This search looks among 10 crystals that contain sulfur for one whose onset of strong absorption equals 1.640 eV, within 0.080 eV. Candidates are calculated one after the other with r2SCAN in VASP. The following table gives the band gap of the candidates, as obtained in earlier calculations.

| candidate | band gap (eV) |
|---|---|
| AlCuS2 (P6_3/mmc) | 1.75 |
| GaIn3S6 (P1) | 1.65 |
| Cu2HgGeS4 (I-42m) | 0.32 |
| CuInS2 (P-4m2) | 0.35 |
| AgGaS2 (I4/mcm) | 0.34 |
| AlCuS2 (P1) | 1.26 |
| Mg5HgSe2S4 (P3m1) | 1.65 |
| ScAg2SbS4 (P2/m) | 0.54 |
| Mg2GaAgS4 (I-42m) | 2.62 |
| Li2GaInS4 (I-42m) | 2.56 |

For crystals that contain sulfur, earlier results indicate that the onset of strong absorption is mostly higher where the band gap is larger. The search uses this to decide which candidate to try. The search begins with Mg5HgSe2S4, which gives 3.587 eV. To bring the value down, the next candidate should have a smaller band gap. The choice is Cu2HgGeS4, at 0.32 eV, which gives 1.675 eV. This value matches 1.640 eV within the tolerance, so this crystal is the one that was looked for.